Using UPET with PET-OMat-S, we looked for the biaxial strain in the (0001) plane at which CoNi2Si6 (P-3m1) attains a density of 4.95 g/cm³, accepting results within 0.01 g/cm³. Runs are available at -4.5, -3, -1.5 and 0 % and at no other settings.

At -4.5 %, the starting point, the result is 5.09 g/cm³. The value so far is too high. Since stretching a crystal usually lowers its density, the next run moved to -3 %, which gave 5.02 g/cm³. From a straight line through the last pair of results, the target should be reached near -1.5 %. The nearest setting available to us is -1.5 %, and it yields 4.95 g/cm³. This meets the target of 4.95 g/cm³ within the tolerance, which concludes the search.